For MgMoN2 (P6_3/mmc), we search for the biaxial strain in the (0001) plane that gives a minimum optical phonon frequency of 116.99 cm⁻¹ within 0.50 cm⁻¹. The calculations use PBEsol in VASP 6.6.1. The available settings are -2, -1, 0, +1 and +2 %, and no others.

A first calculation at 0 % gives 122.48 cm⁻¹. This lies above the target, and a single run does not show which way to go, so we make a second run at −2 %, which gives 127.36 cm⁻¹. Drawing a straight line through the last two results, we expect the target at about +2.3 %. The nearest setting, +2 %, yields 117.06 cm⁻¹. The result meets the target within the tolerance, and the search stops after three runs.